The biaxial strain in the (001) plane at which TaWMo (Fmm2) reaches a target strain normal to the plane

At which biaxial strain in the (001) plane does the strain normal to the plane of TaWMo (Fmm2) come to −0.66 %, within 0.20 %? We determine this with LDA in VASP. The available settings are -1.6, -0.8, +0.8 and +1.6 %, and no others.

Our first run uses −0.8 % and returns 0.77 %. So far the result is too high, and a crystal that is stretched in a plane usually gets thinner across it. The search therefore continues with +0.8 % and obtains −0.73 %. This is close enough to the target of −0.66 %, which ends the search after two runs. Between the runs, the value of exactly −0.66 % corresponds to about +0.725 %.